# Finding a chosen effective electron mass in one of the crystals that contain oxygen

Search over 11 crystals that contain oxygen. Target effective electron mass: 0.441 mₑ within 0.030 mₑ. Each candidate is a separate SCAN calculation in VASP. Before these calculations, the geometries were relaxed with PBEsol. Earlier calculations give the minimum direct gap for every candidate. These values are listed here.

```
candidate  structure  minimum direct gap (eV)
BaSrZr2O6       Amm2                     4.11
LuGa2InO6         R3                     3.24
Y2ZrO5          C2/c                     4.95
HfO2        fluorite                     4.26
SiGeO4          P6_3                     5.06
HfGeO4         P-4m2                     1.49
Ta2NbPO10         Cm                     2.78
HfSn3O8           P2                     2.91
ScInO3           R-3                     3.63
LaNbPb2O6      Fm-3m                     1.90
Si2SnCO8       P-4m2                     3.78
```

For crystals that contain oxygen, earlier results link minimum direct gap and effective electron mass. A larger minimum direct gap mostly means a larger effective electron mass. The next candidate is chosen on that basis.

Candidate 1 is LaNbPb2O6. The calculated effective electron mass is 0.299 mₑ.

Too low. So the next pick has a larger minimum direct gap. HfSn3O8, with 2.91 eV, gives 0.290 mₑ.

Unexpected: HfSn3O8 ends up further from the target. The minimum direct gap is not the whole story. The search continues. Since the value lies below the target, the search moves to a larger minimum direct gap and takes LuGa2InO6 (3.24 eV), which yields 0.279 mₑ.

The result for LuGa2InO6 moved away from the target, against the rule of thumb. The minimum direct gap is not all that counts. The search goes on. To bring the result up, ScInO3 is calculated next, with a larger minimum direct gap of 3.63 eV. It gives 0.448 mₑ.

This is the crystal that was looked for. The search ends here.